Aim of this experiment: find the biaxial strain in the (010) plane that brings the minimum direct gap of Sc4InN5 (Immm) to 0.87 eV (tolerance 0.01 eV). Method: PBE, as implemented in CP2K. Keep in mind that calculations are possible at -0.8, 0, +0.8 and +1.6 % and at no other settings.

We begin with +0.8 %, which yields 0.77 eV. That is too low. With one run we cannot tell which way to go, so a second run is made at -0.8 %. It gives 0.86 eV. The target is reached within the tolerance after two runs, and the search is complete.